Among 12 crystals of space group Immm, a crystal with a volume per atom of 10.076 Å³ (tolerance 0.600 Å³) was sought. Each candidate was calculated in turn with PET-OMAD-S in UPET. For all candidates, the mean atomic mass was available beforehand, as listed below.

\begin{tabular}{lr}
\hline
candidate & mean atomic mass (u) \\
\hline
Hf2TiC3 & 73.48 \\
Zr4HfO10 & 46.89 \\
Ba2Hf2SiCl5 & 83.70 \\
MoB4 & 27.84 \\
CsO & 74.45 \\
HfTi2N3 & 52.71 \\
Ge3SnO8 & 38.72 \\
RbO & 50.73 \\
Zr2HfO6 & 50.77 \\
Zr3HfO8 & 48.35 \\
ZrTa6C7 & 90.07 \\
Ba5Se4S & 103.46 \\
\hline
\end{tabular}

Previous results for crystals of space group Immm had shown that a higher mean atomic mass was mostly accompanied by a larger volume per atom, and the next pick was based on this.

1. Zr4HfO10 was calculated first. Its volume per atom came out at 10.760 Å³.
2. To bring the value down, a lower mean atomic mass was needed. Ge3SnO8, at 38.72 u, was calculated and returned 10.117 Å³.

This crystal matched the requirement, and the search ended after two runs.